## Finding the pressure that gives Al3Co2CuW2 (Pmmm) a target density

The question is at which pressure the density of Al3Co2CuW2 (Pmmm) reaches 10.34 g/cm³, within 0.03 g/cm³. I approached it with PBEsol calculations in SIESTA. Calculations can only be run at the following settings: 0, 4, 8 and 12 GPa.

At 0 GPa, the calculation gives 9.97 g/cm³. Because pressure raises the density, and the current value is too low, the appropriate next step is 8 GPa. The run there gives 10.34 g/cm³. This meets the target within the tolerance. The search is complete after two runs.